# A wanted maximum atomic spin moment for MgMn4S6 (R-3): finding the right biaxial strain in the (0001) plane

For MgMn4S6 (R-3), a maximum atomic spin moment of 3.03 μB is wanted, with a tolerance of 0.02 μB. The biaxial strain in the (0001) plane is changed from run to run, and the maximum atomic spin moment is calculated each time with PBEsol in VASP. Calculations can be run only at the following settings: -3.6, -2.4, -1.2 and 0 %.

The first run is made at −3.6 %, and a value of 2.66 μB is obtained.

The search was started at an extreme setting, and the result came out too low. Only one direction is left open. With −1.2 %, the next run yields 3.02 μB. This is within the tolerance, so the search is complete.